Target volume per atom for InCoNi (P3m1), varying the biaxial strain in the (0001) plane

This search looks for the biaxial strain in the (0001) plane that brings the volume per atom of InCoNi (P3m1) to 14.413 Å³, within 0.030 Å³, using SevenNet-l3i5 in SevenNet. The settings open to us are limited to 0, +1, +2 and +3 %.

First run at 0 % gives 14.074 Å³. Stretching a crystal usually gives it more volume. With the current value too low, that points to +1 %, which gives 14.239 Å³.

The last two runs give a linear estimate of about +2.1 %. Nearest available: +2 %, with 14.416 Å³. This is within the tolerance, so the search ends.